Among 11 crystals of space group R-3m, the search looks for one with an effective hole mass of 0.863 mₑ, within 0.030 mₑ. Each candidate is calculated separately with PBEsol in Quantum ESPRESSO 7.5. For each candidate, the minimum direct gap is already known from earlier calculations:

| candidate | minimum direct gap (eV) |
|---|---|
| NaScO2 | 4.722 |
| KYTe2 | 2.082 |
| Ba2ZnB2O6 | 3.695 |
| ScAgS2 | 1.578 |
| NaTlO2 | 0.739 |
| ScAl2GaN4 | 2.164 |
| CaPb3Se2S2 | 0.614 |
| Li5Cl2F3 | 4.570 |
| LiYTe2 | 1.960 |
| LiYSe2 | 2.565 |
| LiYS2 | 2.803 |

Among crystals of space group R-3m, a larger minimum direct gap mostly goes with a larger effective hole mass, according to earlier results. This guides the choice of candidates.

The search starts with Ba2ZnB2O6, which gives 1.253 mₑ.

The result lies above the target. Next is ScAl2GaN4, whose minimum direct gap of 2.164 eV is smaller, and the calculation gives 0.703 mₑ.

The linear estimate from the last two results is a minimum direct gap of about 2.609 eV. The closest remaining candidate is LiYSe2, with 2.565 eV. It gives 0.598 mₑ.

The result for LiYSe2 moved away from the target, against the rule of thumb, so minimum direct gap is not all that counts. The search continues. With the value too low, LiYS2 follows, with a larger minimum direct gap of 2.803 eV. It yields 0.892 mₑ.

With this value inside the tolerance, the crystal is the one sought, and the workflow finishes after four runs.